### Finding the pressure that gives Ti4AlSiC2 (Pm) its target change in volume per atom

This memo tracks a search: for Ti4AlSiC2 (Pm), what pressure brings the change in volume per atom to -2.906 % within 0.300 %? Each run uses PBEsol in VASP. For this study, runs are limited to 5, 10, 15 and 20 GPa, with nothing in between.

We start at 10 GPa and get -5.548 %.

Too low so far. One run is not enough to know which way to go, so a second one at 15 GPa follows, giving -7.821 %.

From the last two runs, a linear estimate lands at about 4.2 GPa. The closest setting we can use is 5 GPa. Result: -2.965 %.

That result is within the tolerance, which wraps up the search after three runs.

For reference, here are all the runs described above, in the order they were made:

```
pressure (GPa)  change in volume (%)
10                            -5.548
15                            -7.821
5                             -2.965
```